The aim is to find the share of As replaced by Sb at which MgGeAs2 (I-42d) has a density of 4.398 g/cm³, to within 0.020 g/cm³. The runs use PBEsol in VASP. We can only run the calculations at 0, 25, 50, 75 and 100 %.

Run one is at 75 %. It gives 4.480 g/cm³. Since the value is too high and one run cannot tell the direction, we also run at 100 %. The result is 4.534 g/cm³. This moved away from the target. We switch to the other side and run at 25 %, which gives 4.293 g/cm³. A linear estimate based on the last two runs gives 58 %. Next is 50 %, the closest available setting, with a result of 4.402 g/cm³. This meets the target of 4.398 g/cm³ within the tolerance. The search is complete.